Among 9 crystals with the rutile structure, we look for a band gap of 5.6 eV, to within 0.2 eV, running HSE06 in VASP 6.6.1 for one candidate after another. Earlier calculations give the volume per atom of each candidate:

| candidate | volume per atom (Å³) |
|---|---|
| SnO2 | 12.05 |
| TiO2 | 10.32 |
| PbO2 | 13.88 |
| RuS2 | 16.90 |
| RuO2 | 10.23 |
| ZrO2 | 12.77 |
| RuSe2 | 19.82 |
| HfO2 | 12.37 |
| SiO2 | 7.75 |

Among crystals with the rutile structure, earlier results show that a larger volume per atom mostly goes with a smaller band gap, and the choice follows this. A first calculation, for ZrO2, returns 5.3 eV. That is too low, so a crystal with a smaller volume per atom is next: HfO2, whose volume per atom is 12.37 Å³. It gives 5.6 eV. This is the crystal that was looked for. It meets 5.6 eV, and the search needed two runs.